## Searching among crystals of space group Amm2 for a target band gap

The task is to find, among 9 crystals of space group Amm2, a crystal whose band gap is 2.5 eV, within 0.2 eV. Each candidate is calculated in turn with DD-RSH-CAM as implemented in VASP 6.6.1. Prior to these calculations, the structures were relaxed with HSE06.

The mean atomic mass of each candidate is already known and is listed below.

| candidate | mean atomic mass (u) |
|---|---|
| Mg2ScCuS4 | 35.7 |
| Li8ZrSnO8 | 21.9 |
| BaTiO3 | 46.6 |
| Zn4AlGaAg2Se8 | 75.4 |
| B8SbAsP6 | 29.3 |
| Li8SnPbO8 | 28.3 |
| Li8TiSnO8 | 19.4 |
| Li8SiSnO8 | 18.4 |
| Li8GeSnO8 | 20.8 |

For crystals of space group Amm2, earlier results indicate that the band gap is mostly smaller when the mean atomic mass is higher. The search makes use of this.

For Li8ZrSnO8, the first candidate, the band gap comes out as 6.9 eV. The result lies above the target. Moving to a higher mean atomic mass, we calculate BaTiO3 (mean atomic mass 46.6 u) and find 5.0 eV. The value exceeds the target, so we turn to a higher mean atomic mass and calculate Zn4AlGaAg2Se8 (75.4 u), which yields 2.3 eV. The search thus ends with this crystal, which meets the target within the tolerance.